We have 11 films that contain phosphorus. We want one with a work function of 4.68 eV, give or take 0.07 eV. Each candidate is calculated separately with PBEsol in VASP.

For each candidate, the mean nearest-neighbour distance has been calculated before. These values are collected below.

```
candidate,crystal structure,film,mean nearest-neighbour distance (Å)
Li2GaPTe(110),P4/mmm,7.6 Å,2.5228
YNi2P2(100),I4/mmm,5.7 Å,2.3286
Al2SbP(11-20),R3m,6.2 Å,2.4255
Nb2MnCrP2(100),Pmn2_1,3.5 Å,2.3449
TaNbAsP(010),Imm2,5.1 Å,2.4864
Nb2AsP(100),Imm2,10.1 Å,2.4854
B4As3P(110),–,"14 Å, P at the surface",2.0211
GaP(001),rock salt,10.2 Å,2.4728
SrSnP(100),P4/nmm,8.6 Å,2.6224
Fe3NiP2(100),Pmn2_1,5.3 Å,2.2076
Sr2AlSnP2(100),–,"9 Å, Al at the surface",2.5556
```

We can use earlier results for films that contain phosphorus. In these, a larger mean nearest-neighbour distance usually comes with a smaller work function. So the mean nearest-neighbour distance helps us choose.

The search starts at Al2SbP(11-20). There the work function is 5.13 eV. This result is too high. So we pick a crystal with a larger mean nearest-neighbour distance. We choose Sr2AlSnP2(100), whose mean nearest-neighbour distance is 2.5556 Å. It gives 3.12 eV. A straight line through the last two results puts the target at a mean nearest-neighbour distance of about 2.4546 Å. Of the remaining candidates, GaP(001) comes nearest (2.4728 Å), and it gives 4.68 eV. Here we have found the crystal we were looking for. No more candidates need checking.